The question is which biaxial strain in the (001) plane gives Ti7C3N4 (I4mm) a density of 5.06 g/cm³, within a tolerance of 0.01 g/cm³. Each step is a calculation with PET-OMat-S, carried out in UPET. Because runs can only be performed at 0, +1, +2 and +3 %, the question comes down to choosing among these settings.

To begin with, a run at 0 % gives 5.14 g/cm³.

It is known that stretching a crystal usually lowers its density. Since the value found so far is too high, the search shifts accordingly to +1 %, where the result is 5.06 g/cm³. That falls inside the tolerance, which brings the search to a close.